At which share of Ti replaced by Zr does the lattice parameter a of TiPdSn (half-Heusler) come to 6.279 Å, within 0.009 Å? Calculations with r2SCAN in VASP answer the question. A run is possible at 0, 25, 50, 75 and 100 %, and at no setting in between or beyond.

Starting at 100 %, the calculation gives 6.362 Å. A value that is too high at the outermost setting leaves only one direction open. The search therefore tries 50 % next and obtains 6.274 Å. This lies within the tolerance, so the search stops. Interpolating the results, we estimate that exactly 6.279 Å occurs at about 52.8 %.